A search was made among 16 films with (11-20) faces that contain phosphorus for an electron affinity of 4.59 eV, within 0.05 eV, with each candidate calculated in turn using PBEsol in the unnamed plane-wave code. For each candidate, the band gap obtained in earlier calculations is listed in the table that follows.

| candidate | crystal structure | film | band gap (eV) |
|---|---|---|---|
| GaInP2(11-20) | P3m1 | 8.0 Å | 1.63 |
| In5P3N2(11-20) | R3m | 3.9 Å | 1.56 |
| AlGaSbP(11-20) | R3m | 4.2 Å | 1.63 |
| In4AsP3(11-20) | P3m1 | 4.2 Å | 1.89 |
| AlGa4P5(11-20) | R3m | 7.7 Å | 1.15 |
| In3AsP2(11-20) | P3m1 | 4.2 Å | 1.66 |
| InBP2(11-20) | R3m | 7.3 Å | 0.54 |
| AsP(11-20) | R3m | 9.1 Å | 0.15 |
| InHgPSe(11-20) | R3m | 10.5 Å | 0.77 |
| In2AsP(11-20) | R3m | 6.3 Å | 0.46 |
| AlGa4P2N3(11-20) | R3m | 3.4 Å | 2.34 |
| Al2In3As2P3(11-20) | R3m | 8.2 Å | 1.25 |
| K4ZnP2(11-20) | R-3m | 11.2 Å | 0.64 |
| Al2SbP(11-20) | P3m1 | 14.3 Å | 0.63 |
| Al2In2P3N(11-20) | P3m1 | 9.6 Å | 0.84 |
| Al3GaP2N2(11-20) | P3m1 | 8.7 Å | 0.96 |

The choice of candidates was guided by earlier results for films with (11-20) faces that contain phosphorus, in which the electron affinity was mostly smaller where the band gap was larger.

1. Starting with Al2In3As2P3(11-20), the calculation gave 4.08 eV.
2. Being too low, the result led to the choice of InHgPSe(11-20), a crystal with a smaller band gap of 0.77 eV, which yielded 4.53 eV.
3. A linear estimate based on the last two results gave a band gap of about 0.71 eV. The candidate K4ZnP2(11-20), with 0.64 eV, was closest and resulted in 2.10 eV.
4. Against the expected tendency, K4ZnP2(11-20) gave a value further from the target, so the band gap could not account for everything. To raise the result, a candidate with a smaller band gap was selected, namely AsP(11-20) (0.15 eV). It gave 4.83 eV.
5. Being too high, the result led to the choice of In2AsP(11-20), a crystal with a larger band gap of 0.46 eV, which yielded 4.61 eV.

At 4.61 eV, the result for In2AsP(11-20) met the target of 4.59 eV. In total, five runs had been made.